This section locates the pressure at which the calculated mean nearest-neighbour distance of In5Sb2As2P (R3m) equals 2.700 Å, within 0.002 Å. All runs use PBE in VASP 6.6.1. The accessible settings are restricted to 0, 0.5, 1 and 2 GPa.

The first run, at 0 GPa, gives 2.703 Å. 0.5 GPa is chosen next because the value is too high and pressure usually brings the atoms closer together. This run gives 2.694 Å. The search ends without a matching setting. Adjacent settings 0 GPa and 0.5 GPa bracket the target of 2.700 Å, yet both miss the tolerance. The nearer result belongs to 0 GPa (2.703 Å), and interpolation gives an estimate of about 0.17 GPa.